Among 15 crystals that contain lithium, which one has a formation energy of -1.776 eV/atom, within 0.100 eV/atom? To answer this, we calculate the formation energy with PBEsol in Quantum ESPRESSO, one candidate after another. The mean atomic mass requires no new calculation. The table shows it for every candidate.

```
candidate                  mean atomic mass (u)
NaLi3Te2 (Pn-3m)                          49.84
LiHgPO4 (Pnma)                            43.21
LiHg3O2 (R-3m)                           106.78
LiTaO3 (R3c)                              47.18
LiTaO3 (C2/m)                             47.18
Li2GePbS4 (P-42_1m)                       52.74
LiTiO2 (P4/mmm)                           21.70
BaLiP (P-62m)                             58.41
Ba2LiRuO6 (Fm-3m)                         47.87
LiAu3 (P6_3/mmc)                         149.46
LiZnF3 (cubic perovskite)                 25.86
Li4YTaO6 (C2)                             32.80
CsLi3F4 (Pm-3m)                           28.72
LiAlSi2O6 (C2/c)                          18.61
LiInSe2 (R-3m)                            69.93
```

The choice is guided by a trend. For crystals that contain lithium, those with a higher mean atomic mass mostly show a higher formation energy.

The starting candidate is Li4YTaO6. The value obtained is -2.708 eV/atom. This is too low. The next candidate should have a higher mean atomic mass. We take LiInSe2, with a mean atomic mass of 69.93 u. It gives -0.810 eV/atom. A linear estimate from the last two results points to a mean atomic mass near 51.03 u. The closest candidate left is NaLi3Te2, with 49.84 u. Its value is -0.944 eV/atom. The result lies above the target. We therefore turn to a crystal with a lower mean atomic mass: LiHgPO4, at 43.21 u. Its value is -1.807 eV/atom. With this result the target is met. The search ends here.